The biaxial strain in the (001) plane at which Ca2H2BrCl (P4mm) reaches a target minimum direct gap

The aim is to find the biaxial strain in the (001) plane that brings the minimum direct gap of Ca2H2BrCl (P4mm) to 6.24 eV within 0.01 eV. We calculate this with G0W0@PBE in ABINIT. The calculations start from structures relaxed with PBE+D3(BJ). We compute this quantity only at -3, -2, -1 and 0 %.

A first calculation at 0 % gives 6.30 eV. Because the first run sits at an extreme setting and its value exceeds the target, every remaining candidate lies on one side. The next run uses -2 % and yields 6.23 eV. With this value inside the tolerance around the target of 6.24 eV, the search concludes.